Which of 13 crystals of space group P3m1 that contain nitrogen has a minimum direct gap of 4.472 eV, to within 0.090 eV? We calculate the minimum direct gap for one candidate at a time, using LAK in VASP 6.6.1. The calculations were done on structures relaxed beforehand with a separate method, PBEsol.

Before any calculation, the mean atomic mass of all candidates is known. It is listed below.

```
candidate,mean atomic mass (u)
Al7GaN8,23.2
YGaIn2N4,55.5
GaIn2N3,56.9
Y3ScAl4In4N12,43.6
Al3InN4,31.5
Al2GaInN4,36.8
InAlN2,42.5
YAlN2,36.0
Y3ScGa4In4N12,50.7
AlGaInN3,42.3
Al4GaInN6,31.4
MgGePN,35.5
InBN2,38.4
```

For crystals of space group P3m1 that contain nitrogen, earlier results indicate that mean atomic mass and minimum direct gap mostly run against each other. A higher mean atomic mass tends to mean a smaller value of minimum direct gap, and we let this steer the search.

Beginning with AlGaInN3, we find 1.537 eV.

This is too low, so we turn to a crystal with a lower mean atomic mass: Al7GaN8, whose mean atomic mass is 23.2 u. It gives 4.504 eV.

We have therefore found the crystal we were looking for, after two runs in total.